# Finding the biaxial strain in the (0001) plane that gives MnTe (NiAs type) the wanted volume per atom

At which biaxial strain in the (0001) plane does the volume per atom of MnTe (NiAs type) reach 21.256 Å³, within 0.050 Å³? We answer this with PBEsol calculations in GPAW. Only -2, -1, 0, +1 and +2 % are available as settings for the runs.

The first run, at 0 %, gives 21.145 Å³.

The current value is too low. Physics tells us that stretching a crystal usually gives it more volume. On that basis we pick +2 % next and get 21.652 Å³.

The runs at 0 % and +2 % enclose the target, so we pick +1 % between them and obtain 21.400 Å³.

Our runs at 0 % and +1 % enclose 21.256 Å³, but both miss it by more than the tolerance, and no setting lies between them. We therefore report 0 % as the closest, with 21.145 Å³. A linear estimate places 21.256 Å³ at about +0.4 %.